The question is which of 12 crystals of the CsCl type reaches a maximum zone-centre phonon frequency without LO shift of 222.21 cm⁻¹ within 7.00 cm⁻¹. Calculations with SCAN in VASP address one candidate at a time. Previously calculated volumes per atom of the candidates are as follows.

```
candidate,volume per atom (Å³)
SrCd,32.3
NbV,15.5
SrHg,30.5
HfRu,16.4
BaCd,37.3
TaNb,17.7
IrSi,12.8
NbRu,15.7
CoSi,10.4
AlRu,13.0
SrTl,32.7
NiSi,10.8
```

The choice relies on earlier results for crystals of the CsCl type: where the volume per atom is larger, the maximum zone-centre phonon frequency without LO shift is mostly lower.

TaNb is calculated first: 188.07 cm⁻¹. Below target. IrSi, whose volume per atom is smaller at 12.8 Å³, gives 217.74 cm⁻¹. This crystal is the one sought. Search complete.